### Searching crystals of space group Cm that contain phosphorus for a given transverse speed of sound

The aim is to find, among 14 crystals of space group Cm that contain phosphorus, one with a transverse speed of sound of 3.775 km/s, within 0.080 km/s. Candidates are calculated one by one with PET-OMAD-S in UPET.

From earlier calculations, the mean nearest-neighbour distance is known for every candidate:

| candidate | mean nearest-neighbour distance (Å) |
|---|---|
| Al8AsP7 | 2.32 |
| GaIn4BP6 | 2.33 |
| ScAl2B5P8 | 2.07 |
| Al2B3P4N | 1.86 |
| Ga4SbAs2P | 2.43 |
| AlGa3InAs3P2 | 2.41 |
| Ga3In3SbAs2P3 | 2.47 |
| Al5BP6 | 2.24 |
| Ga3SbAsP | 2.42 |
| AlGa4As2P3 | 2.38 |
| Al2B4Sb2AsP3 | 2.11 |
| In4As2PN | 2.39 |
| Al5AsP4 | 2.38 |
| Al2InAsP2 | 2.41 |

In earlier results for crystals of space group Cm that contain phosphorus, mean nearest-neighbour distance and transverse speed of sound mostly move in opposite directions. A candidate with a larger mean nearest-neighbour distance is therefore expected to have a lower transverse speed of sound.

The first candidate is In4As2PN, with a transverse speed of sound of 2.218 km/s.

The result falls short of the target, so a crystal with a smaller mean nearest-neighbour distance follows. ScAl2B5P8, with 2.07 Å, gives 4.553 km/s.

A linear estimate from the last two results gives a mean nearest-neighbour distance of about 2.18 Å. The closest remaining candidate is Al5BP6, with 2.24 Å. It gives 4.376 km/s.

The result exceeds the target, so a crystal with a larger mean nearest-neighbour distance follows. AlGa4As2P3, with 2.38 Å, gives 3.105 km/s.

Linear estimate: a mean nearest-neighbour distance of about 2.31 Å. Nearest remaining candidate: Al8AsP7, at 2.32 Å. Result: 3.829 km/s.

That matches 3.775 km/s within the tolerance. The search stops after five runs.